Which of 12 crystals of four elements has an elastic constant C11 of 168.38 GPa, within 10.00 GPa? To find out, we calculate the elastic constant C11 with r2SCAN in VASP for one candidate after another.

For each candidate, the volume per atom from earlier calculations is as follows.

<table>
<tr><th>candidate</th><th>structure</th><th>volume per atom (Å³)</th></tr>
<tr><td>ZrSiCN</td><td>P4/mmm</td><td>11.2</td></tr>
<tr><td>Al4GaSb2As3</td><td>I-4m2</td><td>25.3</td></tr>
<tr><td>Ba2InSbO6</td><td>P4/mmm</td><td>14.5</td></tr>
<tr><td>AlCuHg2Se4</td><td>I-4</td><td>25.3</td></tr>
<tr><td>ThLaRu6B4</td><td>P6/mmm</td><td>13.6</td></tr>
<tr><td>KSn2AsBr2</td><td>P-6m2</td><td>31.2</td></tr>
<tr><td>Ba2NiWO6</td><td>Fm-3m</td><td>13.2</td></tr>
<tr><td>ZrMnIrGe</td><td>F-43m</td><td>14.9</td></tr>
<tr><td>MnCoRhGe</td><td>F-43m</td><td>12.8</td></tr>
<tr><td>Cu2HgSiSe4</td><td>I-42m</td><td>22.6</td></tr>
<tr><td>Be2SiGeP4</td><td>I-4</td><td>17.1</td></tr>
<tr><td>Al2InBiAs2</td><td>P3m1</td><td>27.5</td></tr>
</table>

For crystals of four elements, earlier results suggest that a larger volume per atom usually comes with a lower elastic constant C11, and the search follows this.

1. The first candidate is AlCuHg2Se4, whose elastic constant C11 comes out at 77.25 GPa.
2. Too low. Moving to a smaller volume per atom, the search takes Cu2HgSiSe4, at 22.6 Å³, which returns 90.75 GPa.
3. Since the value falls short of the target, ZrMnIrGe was taken next because of its smaller volume per atom of 14.9 Å³. The result is 339.22 GPa.
4. Since the result exceeds the target, the next choice is Be2SiGeP4, whose volume per atom of 17.1 Å³ is larger. It yields 168.85 GPa.

This is the crystal we were looking for, and the search ends here.